### Crystals that contain aluminium: picking a crystal by its band gap

Which of 8 crystals that contain aluminium has a band gap of 4.14 eV, within 0.20 eV? You calculate the band gap for one candidate at a time with LAK in VASP. You start from structures that were already relaxed with PBEsol.

Here is the known mean atomic mass of each candidate.

| candidate | mean atomic mass (u) |
|---|---|
| Al3CoCu2 (Fmm2) | 44.50 |
| AlGaO3 (Cm) | 28.94 |
| AlSb2AsP2 (P3m1) | 67.90 |
| Al2AsP (Pmc2_1) | 39.96 |
| Sc3AlN4 (Pm-3m) | 27.23 |
| ZnAl2O4 (spinel) | 26.19 |
| La2AlBiO6 (P4/mmm) | 60.98 |
| La2YAlO6 (P4/mmm) | 48.97 |

Among crystals that contain aluminium, those with a higher mean atomic mass mostly have a smaller band gap in earlier results, and this guides our choice.

First you compute Al3CoCu2 and get 0.00 eV. Since the value falls short of the target, ZnAl2O4 comes next, with a lower mean atomic mass of 26.19 u. It gives 5.00 eV. Joining the last two results by a straight line, you expect the target at a mean atomic mass of about 29.34 u. You pick AlGaO3, at 28.94 u, and get 4.27 eV. That matches the target of 4.14 eV, and the search ends after three runs.